The question is at which pressure the minimum direct gap of AlB3N4 (Pmm2) reaches 2.675 eV, within 0.010 eV. We answer it with vdW-DF-C09 calculations in SIESTA 5.4.2. Keep in mind that the geometries come from an earlier relaxation with PBE+D3(BJ). Only the settings 0, 1.5, 3 and 4.5 GPa can be used here, so any value in between has to be judged from these runs.

The first run, at 0 GPa, gives 2.756 eV. Starting from an extreme setting, the first result was too high. Settings on that side are exhausted by definition, so we move inward to 3 GPa. The result there is 2.606 eV. The last two runs suggest, by a straight line, a setting of about 1.6 GPa. At 1.5 GPa, the closest available, the result is 2.670 eV. That meets the target within the tolerance, which ends the search after three runs.